Here the aim is to adjust the pressure until the lattice parameter c of Zr4As4C (I4/mmm) comes within 0.01 Å of 21.34 Å. Each run is a calculation with PET-MAD-S 1.6+D3(BJ) in UPET. The available settings are limited to 0, 0.5, 1 and 2 GPa, and the answer must be sought among these.

At 0 GPa, the calculated value is 21.40 Å.

Our result is too high, and we use what is known to decide the next step. As pressure usually shortens the lattice parameters, the appropriate setting is 0.5 GPa. With it we obtain 21.34 Å.

This lies within the tolerance, and we stop the search at this point.